The question is which of 16 crystals that contain strontium reaches a mean nearest-neighbour distance of 3.1519 Å within 0.0400 Å. Each candidate gets its own LAK calculation in VASP.

The candidates and their mean atomic masses, which are already known:

<table>
<tr><th>candidate</th><th>mean atomic mass (u)</th></tr>
<tr><td>Sr2AlSbO6 (Fm-3m)</td><td>42.00</td></tr>
<tr><td>SrPt2PbO6 (P-6m2)</td><td>78.10</td></tr>
<tr><td>BaSrHfPbO6 (F-43m)</td><td>70.66</td></tr>
<tr><td>Sr2CuWO6 (I4/m)</td><td>51.86</td></tr>
<tr><td>SrSnB2O6 (R-3)</td><td>32.39</td></tr>
<tr><td>SrO (rock salt)</td><td>51.81</td></tr>
<tr><td>Sr3AsBr3 (Pm-3m)</td><td>82.50</td></tr>
<tr><td>SrBe2N2 (I4/mcm)</td><td>26.73</td></tr>
<tr><td>Sr2N (R-3m)</td><td>63.08</td></tr>
<tr><td>SrSnS3 (cubic perovskite)</td><td>60.50</td></tr>
<tr><td>Sr2ScNbO6 (P4/mmm)</td><td>40.91</td></tr>
<tr><td>SrZrO3 (P4mm)</td><td>45.37</td></tr>
<tr><td>BaSrPb2O6 (Imm2)</td><td>73.53</td></tr>
<tr><td>BaSrTa2O6 (P4/mmm)</td><td>68.28</td></tr>
<tr><td>SrSnO3 (R-3c)</td><td>50.87</td></tr>
<tr><td>SrGa2 (P6/mmm)</td><td>75.69</td></tr>
</table>

Among crystals that contain strontium, a higher mean atomic mass has mostly gone with a larger mean nearest-neighbour distance in earlier results, so I let that guide which candidate to try.

Starting with SrO, I obtain a mean nearest-neighbour distance of 2.6032 Å.

Too low, so I move to a higher mean atomic mass and pick SrGa2 (75.69 u). The result is 2.8496 Å.

That is too low, so I take a crystal with a higher mean atomic mass: Sr3AsBr3, with 82.50 u. It gives 3.1440 Å.

The result is close enough to 3.1519 Å, which makes this the crystal I was after.